A screen of crystals that contain oxygen for a chosen effective hole mass

Among 16 crystals that contain oxygen, one with an effective hole mass of 2.462 mₑ, within 0.100 mₑ, was searched for by calculating candidates one by one with PBE in GPAW 26.7.0 with local orbitals. All calculations were performed on structures relaxed beforehand with PBEsol. The minimum direct gap of each candidate, known from earlier calculations, is listed in the following table.

| candidate | structure | minimum direct gap (eV) |
|---|---|---|
| HfPbO3 | I4/m | 2.334 |
| TaPb2PO6 | Amm2 | 1.777 |
| ZrGeO4 | Cmmm | 1.205 |
| CaCdC2O6 | R-3 | 4.397 |
| AlGa3O6 | Cm | 2.680 |
| HfGeO4 | Cmmm | 1.468 |
| LiAl4Ag3O8 | C2 | 1.490 |
| Si3SnO8 | C2 | 3.578 |
| MgZn5O6 | Cm | 1.136 |
| TaPb2SbO6 | Amm2 | 1.049 |
| HfTiSiGeO8 | I-4m2 | 2.678 |
| HfSiGeSnO8 | I-4m2 | 2.783 |
| Li4GeO4 | P-1 | 4.310 |
| Li2NbBiO6 | R3 | 1.657 |
| TaPb2AsO6 | Amm2 | 1.492 |
| ZrHfSiGeO8 | I-4m2 | 4.915 |

Earlier results for crystals that contain oxygen show that those with a larger minimum direct gap mostly have a larger effective hole mass, and this trend guided the choice of candidates.

With TaPb2PO6 as the first candidate, the effective hole mass is 0.874 mₑ. Next, HfSiGeSnO8 was chosen for its larger minimum direct gap of 2.783 eV, since the previous value was too low. It yields 2.402 mₑ. Since its value matches the target of 2.462 mₑ within the tolerance, this crystal is the one that was looked for.